My aim was to find the biaxial strain in the (0001) plane for which the volume per atom of Al2AsP (P3m1) comes to 22.64 Å³ with an accuracy of 0.05 Å³. I did this with MACE-MPA-0 in MACE 0.3.16. Runs were possible only at 0, +1, +2 and +3 %, so I had to choose from these values.

For a starting point I chose 0 %. This gave 22.06 Å³. The value so far was too low. Since stretching a crystal usually gives it more volume, I moved to +2 %, which gave 22.67 Å³. Since this lies within the tolerance, I took it as the final result and stopped.